# Hunting through crystals that contain silicon for a target band gap

Which of 11 crystals that contain silicon has a band gap of 3.222 eV, within 0.100 eV? I calculated the band gap with LDA in CP2K, one candidate at a time. All structures were first relaxed with PBE, and the calculations start from those. The table gives the mean atomic mass of each candidate, which I knew beforehand:

```
candidate   structure  mean atomic mass (u)
Si3Ge4Sn        I-42m                 61.69
La2CdSi          Amm2                104.58
Ti6AlSiC4       P-6m2                 32.53
SnSiO4           Immm                 35.13
Si3Ge3N8           Pm                 29.59
Si3GeC2          Imm2                 30.15
Si7Ge3             Cm                 41.45
SnSiO4             C2                 35.13
Si2SnO6          C222                 30.10
Ti2Mo2SiC3   P6_3/mmc                 43.97
TiSi             Pnma                 37.98
```

Earlier results offer a useful hint for crystals that contain silicon. Those with a higher mean atomic mass mostly have a smaller band gap, so I chose with that in mind.

I began with Ti2Mo2SiC3 and got 0.000 eV. Falling short of the target, I turned to a crystal with a lower mean atomic mass, Si3Ge3N8 at 29.59 u. It gives 3.225 eV. This crystal fits the target of 3.222 eV, and I stopped there after two runs.